We want to find the biaxial strain in the (0001) plane at which WMoSe4 (P-6m2) has a mean nearest-neighbour distance of 2.5430 Å, to within 0.0020 Å. The calculations use PBE+D3(BJ) in VASP. Only the settings 0, +1.2, +2.4 and +3.6 % can actually be computed here.

A first run at 0 % comes out at 2.5319 Å. So far the result is too low. We know that stretching a crystal usually moves its atoms apart. That points us to +1.2 %, and this run gives 2.5396 Å. Closer, but short of the target, so the next run is at +3.6 %, a bit further. Result: 2.5565 Å. Between +1.2 % and +3.6 % lies the answer, so we go to +2.4 % next. The result is 2.5478 Å. The results for the neighbouring settings +1.2 % and +2.4 % bracket 2.5430 Å, but both fall outside the tolerance. The nearest is +1.2 %, at 2.5396 Å. If we interpolate in a straight line, the target sits at about +1.7 %.

The following table gathers the runs discussed above and keeps the order in which they were run.

| strain (%) | mean nearest-neighbour distance (Å) |
|---|---|
| 0 | 2.5319 |
| 1.2 | 2.5396 |
| 3.6 | 2.5565 |
| 2.4 | 2.5478 |